# Biaxial strain in the (001) plane as a means of adjusting the mean nearest-neighbour distance of SiGe2SnO8 (Pm)

The aim was to find the biaxial strain in the (001) plane that brings the mean nearest-neighbour distance of SiGe2SnO8 (Pm) to 1.8762 Å, within 0.0006 Å. The calculations used PBEsol in GPAW. The calculations are limited to -1, -0.5, 0, +0.5 and +1 %.

At 0 %, the first calculation gave 1.8701 Å. So far the result is too low. It is known that stretching a crystal usually moves its atoms apart. The search therefore moves to +0.5 %. There the value is 1.8730 Å. From the last two runs, a linear estimate puts the target at about +1.05 %. The run at the nearest setting, +1 %, yielded 1.8761 Å. This lies within the tolerance of the target value. No further runs are needed.